For AlGa6As4P3 (R3m), a uniaxial stress of 1.4 GPa is wanted, within 0.3 GPa. The strain along [11-20] under uniaxial stress that gives it is found from PET-OMat-S calculations in UPET. Available settings: -3, -1.5, +1.5 and +3 %. No other settings can be run.

At -1.5 %, a first value of -1.7 GPa is obtained. The present value is too low. The side to search is set by a known relation: more stretching needs more tensile stress. Accordingly +3 % is used. It yields 3.0 GPa. The last two runs are joined by a straight line. It meets the target at about +1.5 %. At +1.5 %, the nearest setting, 1.6 GPa is found. With this, the tolerance is met after three runs. No further runs are made.